**A worked search: density of states near the Fermi level across crystals of space group Cmmm that contain nitrogen**

We have 12 crystals of space group Cmmm that contain nitrogen and want one whose density of states near the Fermi level is 0.559 states/eV per atom, give or take 0.030 states/eV per atom. The density of states near the Fermi level is calculated with SIESTA 5.4.2 at the PBEsol level, one crystal at a time. The table below lists the mean nearest-neighbour distance of each candidate, taken from earlier calculations.

<table>
<tr><th>candidate</th><th>mean nearest-neighbour distance (Å)</th></tr>
<tr><td>ZrV3N4</td><td>2.077</td></tr>
<tr><td>Ti2Nb2CN3</td><td>2.142</td></tr>
<tr><td>ZrTi3N4</td><td>2.128</td></tr>
<tr><td>ZrRu3N4</td><td>2.124</td></tr>
<tr><td>Nb2V2CN3</td><td>2.107</td></tr>
<tr><td>Nb2W2CN3</td><td>2.147</td></tr>
<tr><td>Ta2Nb2CN3</td><td>2.176</td></tr>
<tr><td>Fe2Ni2N</td><td>1.885</td></tr>
<tr><td>Mn2Co2N</td><td>1.883</td></tr>
<tr><td>Nb2Al2CN3</td><td>2.120</td></tr>
<tr><td>Zr3NbN4</td><td>2.253</td></tr>
<tr><td>ZrHf3N4</td><td>2.245</td></tr>
</table>

Among crystals of space group Cmmm that contain nitrogen, a larger mean nearest-neighbour distance has mostly gone with a lower density of states near the Fermi level in earlier results, and this helps us decide what to try next.

The search starts with Nb2W2CN3, for which we obtain 0.517 states/eV per atom. Too low. Following the rule of thumb, we move to a smaller mean nearest-neighbour distance and try ZrTi3N4 (2.128 Å), which gives 0.403 states/eV per atom. With ZrTi3N4, we have moved away from the target despite the rule of thumb. The mean nearest-neighbour distance alone does not decide the result, and we carry on searching. Since the value is too low, we look for a smaller mean nearest-neighbour distance. Nb2V2CN3 has 2.107 Å, and its result is 0.573 states/eV per atom. That falls within the tolerance, so the search among the crystals is complete.